Which of 13 crystals of space group Imm2 has an effective electron mass of 0.47 mₑ, within 0.02 mₑ? I calculated the effective electron mass for one candidate at a time, using LDA in VASP 6.6.1.

Previous calculations provide the band gap for all candidates, as follows:

| candidate | band gap (eV) |
|---|---|
| YScGaN3 | 0.807 |
| GaIn2AsP2 | 0.537 |
| BaSrZr2O6 | 3.525 |
| MgCdHgTe3 | 0.615 |
| ScAlGaN3 | 1.534 |
| MgZn2S3 | 2.467 |
| B3SbAsP | 0.479 |
| BaSrHf2O6 | 3.867 |
| AlIn2AsP2 | 1.026 |
| SrCaPb2O6 | 0.621 |
| Zn3Cd2Te4Se | 0.743 |
| YScInN3 | 1.075 |
| ZnCdHgS3 | 0.565 |

For crystals of space group Imm2, earlier results show a larger effective electron mass mostly in those with a larger band gap. The search follows this.

1. YScInN3 comes first. The calculation gives 0.38 mₑ.
2. Since the value is too low, the next choice is ScAlGaN3, whose band gap is larger at 1.534 eV. The result is 0.48 mₑ.

That meets the target of 0.47 mₑ, and the search stops after two runs.